Target mean nearest-neighbour distance for TaNb2GeO8 (Pmm2): search over pressure

At which pressure does the mean nearest-neighbour distance of TaNb2GeO8 (Pmm2) reach 2.0481 Å, within 0.0007 Å? We answer this with PBEsol calculations in VASP. Only the settings 0, 2, 4 and 8 GPa can be computed, and the search is restricted to them.

At 4 GPa, the first result is 2.0505 Å. The first value is too high, and one point gives no direction. The run at 0 GPa returns 2.0459 Å.

A straight line through the last two runs reaches the target at about 1.9 GPa. The nearest available setting is 2 GPa, which gives 2.0477 Å. With this, the target is met and the search is complete.